Using HSE06@PBE in GPAW 26.7.0, we search for the strain along [11-20] under uniaxial stress at which the band gap of GeBi2Sb2Te7 (P-3m1) equals 0.517 eV within 0.003 eV. The atomic positions and cell shapes were relaxed with rev-vdW-DF2 first. Keep in mind that runs exist for -2.25, -1.5, -0.75 and 0 % only.

The calculation at -2.25 % comes out at 0.433 eV. With -0.75 %, the next run gives 0.517 eV. This is the only direction left, because the first run used the last setting at one end of the range and its value was too low. This lies within the tolerance of the target, so no further runs are needed.